At which strain along [001] under uniaxial stress does the volume per atom of ZrTiSi3Ge (C2) reach 15.577 Å³, within 0.020 Å³? Calculations with PBEsol in GPAW 26.7.0 are used to find it. No settings other than 0, +1.2, +2.4 and +3.6 % can be run.

A first calculation at 0 % yields 15.471 Å³. Stretching a crystal usually gives it more volume. With the value too low, +2.4 % is the next setting, and it yields 15.687 Å³. The last two results, joined by a straight line, reach the target at about +1.2 %. At +1.2 %, the nearest available setting, the result is 15.576 Å³. This is within the tolerance, and the search ends after three runs.